For CdGa2Se4 (I-4), the uniaxial strain along x is varied until the volume per atom reaches 27.54 Å³, within 0.04 Å³. Each value comes from PBE in the unnamed code. Settings available for runs: 0, +0.75, +1.5 and +2.25 %. Intermediate values are not covered.

The first run, at 0 %, gives 27.00 Å³. So far the result is too low. It is known that stretching a crystal usually gives it more volume, so +1.5 % is the next setting to try. It gives 27.41 Å³.

A straight line through the two latest runs hits the target near +1.98 %, so the next run is at +2.25 %. It gives 27.61 Å³. The search ends without a match. The target of 27.54 Å³ falls between the results of the neighbouring settings +1.5 % and +2.25 %, and both miss it by more than the tolerance. +2.25 % comes closest, at 27.61 Å³. Linear interpolation puts the target near +1.99 %.